## Volume per atom of Mo (bcc) as a function of pressure

For Mo (bcc), the pressure is sought at which the volume per atom equals 15.575 Å³, within 0.030 Å³. Calculations with r2SCAN, carried out in the unnamed code, provide the answer. Calculations can be performed only at the following settings: 0, 2.5, 5, 7.5 and 10 GPa.

At 5 GPa, the starting point, the result is 15.359 Å³. At this stage the result is too low. It is known that pressure lowers the volume per atom, and the search therefore moves to 0 GPa, where the value is 15.634 Å³.

The runs at 0 GPa and 5 GPa enclose the target. At 2.5 GPa, lying between these settings, the value is 15.493 Å³. The search ends without a setting that satisfies the tolerance. The closest result, 15.634 Å³, belongs to 0 GPa. The target of 15.575 Å³ lies between the results for 0 GPa and 2.5 GPa, and a straight line between them meets it at about 1.0 GPa.